The question for Si5Ge2Sn3 (Cm) is which biaxial strain in the (001) plane gives a density of 4.44 g/cm³ within 0.01 g/cm³. Runs with LDA in CP2K settle it. Runs are possible only at 0, +1, +2 and +3 %, so the answer is limited to these settings.

A first run at 0 % yields 4.55 g/cm³.

So far the result is too high. It is known that stretching a crystal usually lowers its density. This points to +1 % as the next setting, which yields 4.50 g/cm³.

A straight line through the last two runs reaches the target at about +2.2 %. The nearest available setting is +2 %, which gives 4.44 g/cm³.

This is within the tolerance, so the search stops here.